The question is which of the 10 crystals of space group Fm-3m reaches a lattice parameter a of 8.37 Å within 0.10 Å. Each candidate gets its own calculation with MS2 in VASP.

The candidates and their known mean atomic mass are as follows:

\begin{tabular}{lr}
\hline
candidate & mean atomic mass (u) \\
\hline
Sr2TaAlO6 & 48 \\
InAg6Sn & 110 \\
Tl2SnCl6 & 82 \\
Sr2NbAlO6 & 39 \\
TiSnPb2O6 & 68 \\
K2TaNbO6 & 45 \\
Cs2AgBiCl6 & 80 \\
Sr6SnPbO2 & 88 \\
Sr2VAlO6 & 35 \\
Ba2ZrHfO6 & 64 \\
\hline
\end{tabular}

The candidates are crystals of space group Fm-3m. In earlier results for such crystals, a higher mean atomic mass mostly went with a larger lattice parameter a. This rule guides the search.

1. First comes K2TaNbO6, with a lattice parameter a of 8.03 Å.
2. That is too low. The next candidate has a higher mean atomic mass. It is Ba2ZrHfO6, at 64 u, and it gives 8.35 Å.

This is the crystal sought. The search took two runs.